# Which of the crystals of space group Pnma comes closest to the wanted density

Among 10 crystals of space group Pnma, one is sought whose density equals 8.1 g/cm³ to within 0.3 g/cm³. Candidates are calculated one by one with r2SCAN in the unnamed plane-wave code. The candidates and their known mean atomic masses are listed here.

| candidate | mean atomic mass (u) |
|---|---|
| Ru2Si | 76.7 |
| PbF2 | 81.7 |
| TiSe | 63.4 |
| NiGe | 65.7 |
| HfSi | 103.3 |
| TiB | 29.3 |
| Rh2Ge | 92.8 |
| GeSe | 75.8 |
| HfO2 | 70.2 |
| Al3Ni | 34.9 |

Earlier results for crystals of space group Pnma show that those with a higher mean atomic mass mostly have a higher density. This guides the choice.

The search starts with TiSe, which gives 6.0 g/cm³.

The result falls short of the target. The next candidate should have a higher mean atomic mass, and PbF2, at 81.7 u, is chosen. It yields 8.5 g/cm³.

A linear estimate places the target at a mean atomic mass of about 78.8 u. Among those not yet calculated, Ru2Si comes closest with 76.7 u. It yields 9.8 g/cm³.

Contrary to the expected tendency, Ru2Si lies further from the target than before. The mean atomic mass alone does not decide the outcome, and the search goes on. To bring the value down, a candidate with a lower mean atomic mass is taken: HfO2, at 70.2 u. The result is 11.8 g/cm³.

The result for HfO2 moved away from the target, against the rule of thumb. The mean atomic mass is evidently not all that counts. The search continues. Since the value is too high, the search moves to a lower mean atomic mass. NiGe, with 65.7 u, gives 8.2 g/cm³.

The target was 8.1 g/cm³. This crystal meets it within the tolerance, so the search stops here.